The question taken up next concerns Mo2TeSe3 (P3m1): which strain along [11-20] under uniaxial stress gives it a volume per atom of 21.153 Å³, to within 0.006 Å³? It is settled by calculations with SevenNet-0+D3(BJ) in SevenNet. Calculations are available at -1, -0.5, 0, +0.5 and +1 % and at no other settings.

The search opens with a run at 0 %, which gives 21.209 Å³. So far the result is too high. It is known that stretching a crystal usually gives it more volume, and this points the search toward -0.5 %. The value there is 21.182 Å³. The linear estimate from the last two runs is about -1.04 %, and the nearest available setting, -1 %, yields 21.153 Å³. The search ends here. At -1 % the value is 21.153 Å³, close enough to 21.153 Å³, and three runs were made in all.

In the table below, the runs are listed once more, in the order in which they were performed.

```
strain (%)  volume per atom (Å³)
0                         21.209
-0.5                      21.182
-1                        21.153
```